This section determines the pressure required for LaLuMgO4 (I4mm) to reach a band gap of 3.310 eV within 0.004 eV. All runs were performed in VASP at the r2SCAN level. The runs are restricted to the settings 0, 3, 6, 9 and 12 GPa.

Starting at 0 GPa gave 3.377 eV.

The first run was made at the extreme end of the available settings, and its result was too high. Only settings on one side therefore remain, and 3 GPa was taken next. It gave 3.356 eV.

From a straight line through the last two points, the target is expected at approximately 9.6 GPa, so the nearest available setting, 9 GPa, was used next, giving 3.312 eV.

The required value of 3.310 eV is reproduced within the tolerance. No further settings were tried.

A complete list of the runs, in the order in which they were performed, is given in the table below.

```
pressure (GPa)  band gap (eV)
0                       3.377
3                       3.356
9                       3.312
```